## Locating the biaxial strain in the (001) plane at which AlGa2B2N5 (Imm2) reached the desired band gap

We sought the biaxial strain in the (001) plane at which AlGa2B2N5 (Imm2) had a band gap of 2.58 eV, within 0.01 eV, and answered the question with LDA in CP2K. Relaxation of the crystal structures had been carried out earlier, with rVV10. No settings other than -3.6, -2.4, -1.2 and 0 % could be used for the runs.

A first run was made at 0 %. It gave 2.87 eV. The first run used the extreme setting at one end of the available range, and its value was already too high. Only settings on one side of it could therefore bring the value down, and the next run used −1.2 %, which gave 2.84 eV. The change had been in the right direction but too small. A run further on, at −3.6 %, gave 2.58 eV. It fell within the tolerance, so the search stopped at this point.